We search for the pressure that brings the lattice parameter c of Al3AsP2 (P3m1) to 9.493 Å within 0.007 Å, using LDA in GPAW. Runs are available at 0, 1, 2 and 4 GPa and at no other setting.

At 0 GPa, the first calculation yields 9.531 Å. It is known that pressure usually shortens the lattice parameters. As the present result is too high, the search continues with 1 GPa and finds 9.495 Å. The value is close enough to the target, so the search concludes after two runs.